This entry determines the biaxial strain in the (001) plane at which the mean nearest-neighbour distance of Ta3NiSi4 (Pm) reaches 2.40 Å, within 0.01 Å, using RPBE calculations in SIESTA 5.4.2. The data cover the settings -4.5, -3, -1.5 and 0 % and no others.

The search begins at -4.5 %, with a result of 2.38 Å.

The value so far is too low. Since stretching a crystal usually moves its atoms apart, the next setting is -3 %, on the side this points to. It gives 2.40 Å.

The search is complete after two runs, since the result lies within the tolerance.